The aim is to find the biaxial strain in the (001) plane at which the volume per atom of Cu3AsS4 (Pmn2_1) equals 17.06 Å³, within a tolerance of 0.04 Å³. The calculations use PBEsol+D3(BJ) in SIESTA 5.4.2. The set of settings at which calculations were possible is limited to -1.6, -0.8, 0, +0.8 and +1.6 %.

The starting point is 0 %, for which the calculation returns 17.41 Å³. At this stage the result is too high. It is known that stretching a crystal usually gives it more volume, and the search therefore moves to -0.8 %. This setting gives 17.23 Å³.

Drawing a straight line through the two most recent results suggests about -1.56 %. The run is therefore made at -1.6 %, the nearest available setting, and yields 17.05 Å³. This lies within the tolerance around the target of 17.06 Å³, and the search ends after three runs.